Among 12 crystals of three elements, the search looks for a Debye temperature of 800.98 K, within 20.00 K. Each candidate is calculated in turn with SevenNet-0+D3(BJ) in SevenNet 0.13.0. The mean atomic mass of each candidate is already known:

| candidate | mean atomic mass (u) |
|---|---|
| Be4CdSe5 (I-4m2) | 54.3 |
| ZrPdGe (half-Heusler) | 90.1 |
| B2PN (Cm) | 16.7 |
| Zn6Te5Se (C2) | 92.4 |
| ScInO3 (R3m) | 41.6 |
| BaSi2O5 (C2/m) | 34.2 |
| BaLiF3 (cubic perovskite) | 40.3 |
| Lu2InN3 (Immm) | 84.5 |
| TiSiO4 (P2) | 23.3 |
| ZrHf3Se8 (P-42m) | 104.9 |
| Sc3AlO6 (R3) | 25.8 |
| CdSe3C (R-3c) | 72.3 |

Among crystals of three elements, a higher mean atomic mass has mostly gone with a lower Debye temperature in earlier results, and the choice follows this.

For ZrHf3Se8, the first candidate, the result is 152.11 K. Below the target. A lower mean atomic mass is tried with B2PN (16.7 u), which gives 812.13 K. With this result the search is complete: this crystal meets 800.98 K.